At which biaxial strain in its plane does the maximum zone-centre phonon frequency without LO shift of ScSbTeSe2 (single layer) come to 254.3 cm⁻¹, within 0.6 cm⁻¹? This is determined here with LDA calculations carried out in GPAW. Runs can be carried out only at 0, +0.5, +1 and +2 %, so the answer has to be found among these settings.

At +0.5 %, the first run gives a value of 257.1 cm⁻¹. The result so far is too high, but with only one point the direction of change is not yet known. A second run at +1 % gives 254.2 cm⁻¹. The value now agrees with the target of 254.3 cm⁻¹ within the tolerance, and the search is complete after two runs. A closer estimate follows from interpolating between the runs, which gives about +0.983 % for exactly 254.3 cm⁻¹.